Electron affinity among films that contain tellurium

Goal: find, among 14 films that contain tellurium, a crystal whose electron affinity is within 0.030 eV of 3.830 eV. The electron affinity of each candidate is calculated separately with LDA in GPAW. The structures had been relaxed with PBEsol before these calculations.

Earlier calculations give the band gap of each candidate, listed below.

| candidate | crystal structure | film | band gap (eV) |
|---|---|---|---|
| GeTe(11-20) | R3m | 8.3 Å | 0.62 |
| HgTe(110) | – | 12 Å, Te at the surface | 0.36 |
| Bi4Te3S3(010) | Cm | 8.4 Å | 0.84 |
| Sn2PbTe3(001) | – | 10 Å, Sn at the surface | 0.37 |
| TeS2(10-11) | – | 10 Å, S at the surface | 0.27 |
| Sn2TeS(010) | Cm | 8.5 Å | 0.68 |
| ZnCdTe2(11-20) | R3m | 6.6 Å | 1.60 |
| CdTe(10-10) | wurtzite | 15.8 Å | 0.99 |
| Sb4Te3Se3(010) | C2/m | 8.3 Å | 0.82 |
| ZnTe(11-20) | wurtzite | 10.7 Å | 1.84 |
| Zn2TeSe(100) | Pmn2_1 | 8.3 Å | 1.98 |
| Ge2SnTe2Se(010) | Cm | 6.3 Å | 0.53 |
| ZnBeTeS(010) | Cm | 5.8 Å | 1.80 |
| Sn2Pb3Te3Se2(010) | Imm2 | 12.5 Å | 0.59 |

Earlier results show a trend for films that contain tellurium. Those whose band gap is larger mostly have a smaller electron affinity, and this guides the selection.

1. First, CdTe(10-10) is calculated. Its electron affinity is 4.458 eV.
2. Above target, so the search moves to ZnTe(11-20), with a larger band gap (1.84 eV), and obtains 3.640 eV.
3. A straight line through the last two results puts the target at a band gap of about 1.64 eV. Of the remaining crystals, ZnCdTe2(11-20) comes nearest (1.60 eV) and gives 3.837 eV.

With this result the crystal in question is found, after three runs.